Among 12 films that contain gallium, one is sought whose ionisation energy is 6.5 eV, within 0.1 eV. Each candidate is calculated in turn, using optB88-vdW in SIESTA. These calculations start from structures relaxed with PBE.

For each candidate, the band gap is already known from earlier calculations. The following table gives these values.

```
candidate        crystal structure    film  band gap (eV)
GaN(10-10)                wurtzite  11.2 Å           1.45
Ga2SbAs(11-20)                 R3m   4.2 Å           1.23
BaLaGaO4(100)                 I4mm   4.0 Å           2.64
LiGaSe2(11-20)                 R3m   4.1 Å           2.65
Al2Ga3P5(11-20)                R3m   7.8 Å           1.38
Al2GaP3(010)                    Cc  11.7 Å           1.25
BaGa2As2(010)               P2_1/c  20.2 Å           0.67
LiGaS2(110)                  I-42d   4.0 Å           3.14
ScAlGaN3(010)                 Imm2   6.6 Å           1.93
NaGaSe2(101)                I4/mcm   7.4 Å           1.98
AlGa2As3(010)                 Imm2  18.3 Å           1.04
GaInAs2(11-20)                P3m1   6.3 Å           0.90
```

For films that contain gallium, a larger band gap mostly goes with a higher ionisation energy. The search uses this as a guide. The search begins with NaGaSe2(101), which gives 5.4 eV. The value is too low. So the search moves to a larger band gap. The next candidate is LiGaS2(110) (3.14 eV), which gives 6.5 eV. The value is close enough to 6.5 eV. This crystal is therefore the answer.